Question for this entry: which of the 10 crystals with the wurtzite structure reaches a band gap of 4.3 eV (within 0.2 eV)? Each candidate gets its own HISS calculation in the unnamed code. The mean atomic mass is already known for every candidate and is listed below.

| candidate | mean atomic mass (u) |
|---|---|
| HgSe | 139.78 |
| CdO | 64.20 |
| GaAs | 72.32 |
| BP | 20.89 |
| BeO | 12.51 |
| ZnS | 48.72 |
| BN | 12.41 |
| CdSe | 95.69 |
| MgS | 28.18 |
| GaN | 41.87 |

For crystals with the wurtzite structure, earlier results suggest that when the mean atomic mass is higher, the band gap is mostly smaller. That guides my next pick.

Starting with CdSe, I get a band gap of 2.0 eV.

Below target. Next candidate: CdO, mean atomic mass 64.20 u, which is lower. It gives 1.9 eV.

I expected CdO to come closer, but it moved away. The mean atomic mass does not tell the whole story. To bring the value up I chose MgS, whose mean atomic mass of 28.18 u is lower. Its result is 5.1 eV.

The linear estimate from the last two results is a mean atomic mass of about 37.19 u. The closest remaining candidate is GaN, at 41.87 u, which gives 4.2 eV.

This is within tolerance, so the search ends here after four runs.